The aim is the biaxial strain in the (0001) plane at which the in-plane stress of ZrTiN2 (P-6m2) comes to 3.71 GPa, within 0.80 GPa. The runs use PET-MAD-S 1.6 in UPET 0.3.1. Calculations are available only at -1.5, -0.75, +0.75 and +1.5 %.

Run one, at -1.5 %: -8.73 GPa. It is known that more stretching needs more tensile stress. The value so far is too low, so the search continues with -0.75 %, which yields -4.31 GPa. The linear estimate from the last two runs is about +0.61 %. The closest setting available is +0.75 %, which gives 4.27 GPa. The result lies close enough to 3.71 GPa, within the tolerance, and the search is complete.